Among 9 crystals of space group I-4m2, which one has an effective electron mass close to 0.607 mₑ? We accept anything within 0.040 mₑ. Each run is a PBE calculation in CP2K.

The table below lists the minimum direct gap for each candidate. These values come from earlier calculations.

```
candidate   minimum direct gap (eV)
Al2GaSbAs2                    0.743
TiSi2SnO8                     2.477
SnSiO4                        2.220
MgScS2I                       1.998
LaYV2O8                       2.886
AlIn2N3                       0.412
Zr2TiSiO8                     3.535
AlIn2P3                       1.110
Y2TeSe2                       0.693
```

Earlier results for crystals of space group I-4m2 show a trend. Those with a larger minimum direct gap mostly have a larger effective electron mass. We use this to guide the choice.

We start with AlIn2P3. The result is 0.096 mₑ. The value is below the target. Next comes a crystal with a larger minimum direct gap: SnSiO4, at 2.220 eV. Its result is 0.284 mₑ. We fell short. So we pick LaYV2O8, which has a larger minimum direct gap of 2.886 eV. The result is 1.157 mₑ. A linear estimate from the last two points says the minimum direct gap should be about 2.466 eV. The closest remaining candidate is TiSi2SnO8, with 2.477 eV. Its result is 0.486 mₑ. Let me write down the range: 2.477 eV to 2.886 eV. That is where the minimum direct gap of the crystal we want should fall, given the rule and the results so far. Next to it go the untried candidates. None of them fits inside the range. The search closes after four runs, with TiSi2SnO8 nearest at 0.486 mₑ.